**Choice of biaxial strain in the (010) plane for a target mean nearest-neighbour distance in TiO2 (Pbcn)**

The question is which biaxial strain in the (010) plane gives TiO2 (Pbcn) a mean nearest-neighbour distance of 1.914 Å, allowing a deviation of 0.001 Å. I answer it with LAMMPS, at the Buckingham level. Only the settings -1, -0.5, 0, +0.5 and +1 % are open to calculation.

The run at +1 % comes first and gives 1.921 Å. The value so far is too high. Since stretching a crystal usually moves its atoms apart, I move to 0 %, which gives 1.914 Å. The result 1.914 Å at 0 % lies close enough to 1.914 Å, and I stop here, having made two runs.